# Elastic constant C11 across crystals that contain calcium: locating a target value

Which of 10 crystals that contain calcium reaches an elastic constant C11 of 57.54 GPa, to within 5.00 GPa? Candidates are calculated in turn with PBEsol in GPAW. Earlier calculations give the formation energy of each candidate, listed in the table below.

| candidate | formation energy (eV/atom) |
|---|---|
| CaAl2 (I4/mmm) | -0.130 |
| CaMoSe4 (I4_1/a) | -0.643 |
| Ca2PbN2 (I4/mmm) | -0.480 |
| BaCa3O (Pm-3m) | -0.811 |
| Ca2PCl (R-3m) | -1.710 |
| Ca2ZnP2 (I4/mmm) | -0.833 |
| CaZnTeSe (P3m1) | -1.006 |
| CaMgS2 (P4/mmm) | -1.788 |
| Ca2ZrTiO6 (P4mm) | -3.221 |
| CaF2 (fluorite) | -3.938 |

For crystals that contain calcium, earlier results link a higher formation energy with a lower elastic constant C11 in most cases, which indicates where to look next. The first candidate is Ca2PbN2, with an elastic constant C11 of 158.80 GPa. This is too high, so a crystal with a higher formation energy is next: CaAl2, with -0.130 eV/atom. It gives 55.70 GPa. With this result the crystal sought is found, and no further candidates are examined.